### Which of the crystals of space group R3m that contain phosphorus meets a target lattice thermal conductivity at 300 K

We look for the crystal among 9 crystals of space group R3m that contain phosphorus whose lattice thermal conductivity at 300 K is 29 W/(m K), within 3 W/(m K), and calculate the lattice thermal conductivity at 300 K of one candidate at a time with PET-MAD-S 1.6 in UPET.

Each candidate's mean atomic mass is known in advance, as the following table shows.

\begin{tabular}{lr}
\hline
candidate & mean atomic mass (u) \\
\hline
Al2GaInP4 & 45.30 \\
AlBP2 & 24.93 \\
AlSiP & 28.68 \\
AlGa3As2P2 & 55.99 \\
Ga5Sb3P2 & 77.58 \\
Ga7Sb2As4P & 75.87 \\
Ga5As3P2 & 63.53 \\
In7Sb2As4P & 98.42 \\
In5SbAsP3 & 86.37 \\
\hline
\end{tabular}

Among crystals of space group R3m that contain phosphorus, a higher mean atomic mass mostly goes with a lower lattice thermal conductivity at 300 K, as earlier results show. The search uses this to pick candidates.

1. For the first candidate, In5SbAsP3, the calculation gives 12 W/(m K).
2. Too low, so we pick a crystal with a lower mean atomic mass. The choice is Ga7Sb2As4P, at 75.87 u, which gives 19 W/(m K).
3. A straight line through the last two results puts the target at a mean atomic mass of about 60.87 u. Of the candidates left, Ga5As3P2 comes nearest with 63.53 u, and it gives 30 W/(m K).

This meets the target of 29 W/(m K), so this crystal is the one sought.